This report covers a search among 11 crystals of three elements for a mean nearest-neighbour distance of 2.1592 Å within 0.0400 Å. Each candidate is calculated separately with vdW-DF3-opt2 in Quantum ESPRESSO 7.5. Candidates and their known mean atomic masses:

| candidate | structure | mean atomic mass (u) |
|---|---|---|
| Si5SnN8 | I-4 | 26.51 |
| Bi2Sb2O3 | R-3m | 101.35 |
| KNbSe3 | cubic perovskite | 73.78 |
| GeSb2Te4 | R3m | 118.08 |
| HfMoSi | Fmmm | 100.84 |
| La3MgO | Pm-3m | 91.41 |
| Y3MgO | Pm-3m | 61.40 |
| Zn2BeS3 | Imm2 | 39.33 |
| CdH6C2 | P2_1/c | 15.83 |
| AlGeTe3 | P-31m | 96.48 |
| AlInP2 | Pmn2_1 | 50.94 |

The choice of candidates follows a trend seen earlier for crystals of three elements. Where the mean atomic mass is higher, the mean nearest-neighbour distance is mostly larger as well.

Starting with Y3MgO, the calculated mean nearest-neighbour distance is 2.5984 Å.

This is too high, so a crystal with a lower mean atomic mass is next: Si5SnN8, with 26.51 u. It gives 1.7630 Å.

Linear estimate from the last two points: mean atomic mass about 43.06 u. The closest remaining candidate is Zn2BeS3, at 39.33 u, which yields 2.1801 Å.

The search ends here with this crystal. Total: three runs.